**Finding the share of In replaced by Al that sets the formation energy of YSc2In2N5 (C2/m)**

This search finds the share of In replaced by Al for which the formation energy of YSc2In2N5 (C2/m) equals -1.347 eV/atom within 0.020 eV/atom. Calculations: PBEsol, VASP. The search is limited to 0, 25, 50, 75 and 100 %. Runs at other settings are not possible.

A first calculation at 75 % returns -1.486 eV/atom. The value is too low, but the direction is not yet known. A second run at 25 % gives -1.236 eV/atom. A straight line through the last two points gives about 47 %. The nearest available setting is 50 %. It yields -1.358 eV/atom. The value is close enough. The search ends after three runs.